We want the density of GaIn3P4 (Pmmm) to come to 5.736 g/cm³, give or take 0.020 g/cm³, and we look for the pressure that does this. Each run is a PBEsol calculation in VASP. The available settings are 0, 1.5, 3 and 4.5 GPa, and no others can be used for a run.

The starting run at 3 GPa comes out at 5.884 g/cm³. So far the result is too high. We know that pressure raises the density, and this tells us which side to move to. The next setting is 1.5 GPa, and it gives 5.750 g/cm³. Since this lies within the tolerance, we stop here.